I looked for the thickness of a film with (010) faces that gives NiPt3Si4 (P2_1/m) a surface energy of 1.308 J/m², allowing 0.020 J/m² either way. The calculations use r2SCAN in VASP 6.6.1. The available runs cover 3.5, 5.3, 7.1 and 8.8 Å and nothing in between.

At 8.8 Å the result is 1.648 J/m². My first run used a setting at one end of the available range, and the value came out too high. That left only the settings on one side. I ran 5.3 Å next, and it gave 1.628 J/m². That moved toward the target without reaching it. Next is 3.5 Å, further on, which gives 1.306 J/m². That is within the tolerance, so I ended the search here after three runs.